# Selecting among films that contain barium by density of states near the Fermi level

A density of states near the Fermi level of 0.66 states/eV per atom, to within 0.04 states/eV per atom, is sought among 11 films that contain barium. Each candidate in turn is calculated with PBEsol in VASP 6.6.1. For each candidate, the mean nearest-neighbour distance is already known from previous calculations and is tabulated below.

```
candidate,crystal structure,film,mean nearest-neighbour distance (Å)
CsBa2(110),–,"8 Å, Ba at the surface",4.535
BaNi2As2(101),I4/mmm,11.6 Å,2.484
BaMgSi(100),P4/nmm,9.2 Å,2.901
BaRu2As2(101),I4/mmm,11.8 Å,2.588
BaPdAs(11-20),P-6m2,10.8 Å,2.728
Ba2Bi3(010),Immm,7.8 Å,3.288
BaCu2AsP(101),–,"8 Å, P at the surface",2.483
Ba2BiSb2(001),Immm,15.0 Å,3.298
BaIr2P2(101),I4/mmm,7.5 Å,2.470
Ba3SrCa(100),–,"11 Å, Ca at the surface",4.039
BaHg(110),CsCl type,14.4 Å,3.454
```

The choice is guided by earlier results for films that contain barium: within that group, those with a larger mean nearest-neighbour distance mostly show a higher density of states near the Fermi level.

1. The search starts with BaPdAs(11-20), which gives 0.77 states/eV per atom.
2. Too high, so the search moves to a smaller mean nearest-neighbour distance. BaNi2As2(101), at 2.484 Å, yields 0.70 states/eV per atom.

The crystal sought has therefore been found, after two runs.